For SnS2 (R-3m), the aim is to find the biaxial strain in the (0001) plane at which the maximum zone-centre phonon frequency without LO shift comes to 365 cm⁻¹, within 1 cm⁻¹, using HSE06+D3(BJ) calculations in the unnamed code. Within this work, runs are possible at -1.6, -0.8, 0, +0.8 and +1.6 % and at no other settings.

With 0 % as the first setting, the result is 377 cm⁻¹. One run does not reveal in which direction a lower value lies, so a second run is made at -1.6 %. The result is 389 cm⁻¹. A straight line through the last two runs reaches the target at about +1.60 %. The nearest available setting is +1.6 %, and it gives 365 cm⁻¹. The tolerance is satisfied at this point, which concludes the search.